**Locating a crystal of a given band gap among crystals of space group P-3m1 that contain bromine**

The study searches 10 crystals of space group P-3m1 that contain bromine for one with a band gap of 1.4 eV, within 0.2 eV. We compute the band gap for one candidate after another, using PBEsol in VASP.

Previous calculations supply the formation energy for each candidate, listed here.

\begin{tabular}{lr}
\hline
candidate & formation energy (eV/atom) \\
\hline
Sc3C2Br & -0.97 \\
Rb3BrCl2 & -1.94 \\
Cs2BrCl & -1.95 \\
Cs2ZrHfBr6 & -1.51 \\
Rb4ZrPtBr12 & -1.44 \\
K3BrCl2 & -1.94 \\
Na2CuBr3 & -1.15 \\
Na3BrCl2 & -1.78 \\
Cs2HfVBr6 & -1.41 \\
Cs3Sb2Br9 & -1.34 \\
\hline
\end{tabular}

Earlier results for crystals of space group P-3m1 that contain bromine show that those with a higher formation energy mostly have a smaller band gap. This guides the choice of candidates.

We begin with Cs3Sb2Br9, which gives 1.7 eV.

Too high. The next candidate, Na2CuBr3, has a higher formation energy (−1.15 eV/atom) and yields 1.4 eV.

That matches the target of 1.4 eV, and the search stops after two runs.